This search aimed to find, among 10 crystals of two elements, one whose band gap came within 0.20 eV of 1.70 eV. Each candidate was calculated in turn with PBE+D4 using VASP. The search made use of the mean atomic mass, known for every candidate, as listed in the following table.

```json
[
  {"candidate": "As2Se", "structure": "I4_1/amd", "mean atomic mass (u)": 76},
  {"candidate": "BiTe", "structure": "rock salt", "mean atomic mass (u)": 168},
  {"candidate": "AlN", "structure": "wurtzite", "mean atomic mass (u)": 20},
  {"candidate": "KCl", "structure": "zinc blende", "mean atomic mass (u)": 37},
  {"candidate": "MgSe", "structure": "rock salt", "mean atomic mass (u)": 52},
  {"candidate": "GaP", "structure": "zinc blende", "mean atomic mass (u)": 50},
  {"candidate": "SnSe2", "structure": "R3m", "mean atomic mass (u)": 92},
  {"candidate": "InSb", "structure": "zinc blende", "mean atomic mass (u)": 118},
  {"candidate": "MgO", "structure": "zinc blende", "mean atomic mass (u)": 20},
  {"candidate": "Na2S", "structure": "antifluorite", "mean atomic mass (u)": 26}
]
```

Earlier results for crystals of two elements showed that those with a higher mean atomic mass mostly had a smaller band gap, and this guided the choice of candidates.

The calculation for SnSe2, the first candidate, gave 0.00 eV.

Since the result was too low, the next candidate was chosen with a lower mean atomic mass. This was GaP (50 u), which gave 1.59 eV.

This crystal therefore matched the target of 1.70 eV, and the search was complete after two runs.